We calculate the electron affinity of 11 films with (010) faces that contain sulfur one by one with HSE06 in the unnamed plane-wave code until one lands within 0.05 eV of 3.87 eV. Earlier calculations give the band gap of each candidate, as listed below.

| candidate | crystal structure | film | band gap (eV) |
|---|---|---|---|
| Mg2CdSeS2(010) | Cmc2_1 | 7.1 Å | 3.500 |
| YS2(010) | C2/m | 8.5 Å | 2.836 |
| Ag2GeTeS2(010) | Imm2 | 5.9 Å | 1.240 |
| SrS3(010) | Aea2 | 12.1 Å | 2.248 |
| Sc2TeS2(010) | Immm | 10.1 Å | 2.122 |
| Mg6Se5S(010) | C2/m | 5.7 Å | 1.026 |
| Pb7Se2S5(010) | C2/m | 8.5 Å | 1.079 |
| MgHgS2(010) | Cm | 10.3 Å | 2.625 |
| Ba2SrS3(010) | Immm | 9.3 Å | 3.216 |
| Ga2In2Te5S(010) | Cm | 8.3 Å | 2.130 |
| ZnCd2Hg2S5(010) | Cm | 6.1 Å | 2.348 |

Within films with (010) faces that contain sulfur, a larger band gap mostly means a smaller electron affinity, as earlier results show. This trend steers the selection.

1. Starting with Mg2CdSeS2(010), we obtain 3.34 eV.
2. To raise the value, we pick a crystal with a smaller band gap, YS2(010) at 2.836 eV. It gives 2.74 eV.
3. The result for YS2(010) moves away from the target, against the rule of thumb, so band gap is not the only factor. The search continues. To raise the value, we pick a crystal with a smaller band gap, Ag2GeTeS2(010) at 1.240 eV. It gives 4.30 eV.
4. The result exceeds the target. We move to a larger band gap and take Sc2TeS2(010) (2.122 eV), which yields 3.85 eV.

That result matches the target within the tolerance, and this crystal is the one the search looks for.